We want to know the biaxial strain in the (001) plane at which SnO2 (rutile) has a band gap of 2.89 eV, to within 0.02 eV. The runs below were done with GLLB-SC in GPAW. The crystal structures were relaxed beforehand with a different method, PBEsol. Calculations are available only at the following settings: -1.6, -0.8, 0, +0.8 and +1.6 %.

We start at -0.8 %, which gives 3.12 eV. The result is above the target. A single run does not tell us the direction, so a second one follows at -1.6 %, giving 3.22 eV.

A straight line through the two latest points meets the target at roughly +1.04 %, so the next run is at the nearest available setting, +0.8 %. It yields 2.93 eV. That moved in the right direction but fell short, so we go on to +1.6 % and get 2.84 eV. For the settings available, 2.89 eV cannot be hit. It lies between the results of the neighbouring settings +0.8 % and +1.6 %, and neither is within the tolerance. The nearest result is 2.93 eV, from +0.8 %. Drawing a straight line between the two gives about +1.16 % for the target.